In this example we had 9 crystals of space group P4/nmm and wanted to find one with a Young's modulus of 34.99 GPa, within 2.00 GPa. We calculated the Young's modulus with PET-MAD-S 1.6+D3(BJ) in UPET, one candidate at a time.

Before starting, we collected the formation energy of every candidate from earlier calculations, as shown in the following table.

```
candidate  formation energy (eV/atom)
KNaSe                         −1.2925
Li6SbAs                       −0.7961
KAgTe                         −0.7610
NaLiSe                        −1.3553
NaAgSe                        −0.6656
BaSrF4                        −4.2726
YScN2                         −2.1298
BaPbF4                        −3.3914
BaLiTeF                       −2.6586
```

Our choice was guided by earlier results for crystals of space group P4/nmm. In those, a higher formation energy had mostly come with a lower Young's modulus.

The first candidate was YScN2, and its Young's modulus came out as 322.85 GPa.

We were above the target. Following the rule of thumb, we tried KAgTe, whose formation energy of −0.7610 eV/atom is higher. The result was 34.10 GPa.

This was the crystal we had been looking for, so the search stopped here.